Suppose we need the lattice parameter c of GaBPN (P3m1) to be 9.00 Å, within 0.06 Å. Calculations with rev-vdW-DF2 in Quantum ESPRESSO 7.5 tell us which pressure achieves this. Calculations are available only at the following settings: 0, 2, 4 and 6 GPa.

At 0 GPa, the first run gives 9.13 Å. With the result too high, we can rely on a simple physical fact: pressure usually shortens the lattice parameters. The setting that this suggests next is 2 GPa, and it gives 8.83 Å. No available setting reaches the target of 9.00 Å within the tolerance. The neighbouring settings 0 GPa and 2 GPa give results on either side of the target, but both fall outside it. The closest is 0 GPa, with 9.13 Å. A straight line between the two results would reach the target at about 0.9 GPa.